Adjusting the biaxial strain in the (100) plane to set the volume per atom of ZrMoO6 (Pmm2)

Using PBEsol in VASP, we look for the biaxial strain in the (100) plane that gives ZrMoO6 (Pmm2) a volume per atom of 14.92 Å³, within 0.04 Å³. Calculations are available only at the following settings: -3, -2, -1 and 0 %.

A first calculation at 0 % yields 15.47 Å³. It helps here to recall that stretching a crystal usually gives it more volume. The value obtained so far is too high, so the next run uses −1 %, on the side this indicates, and yields 15.19 Å³. A straight line through the last two runs reaches the target at about −2.0 %. The nearest setting available is −2 %, which gives 14.90 Å³. This is close enough to the target, and no further run is needed.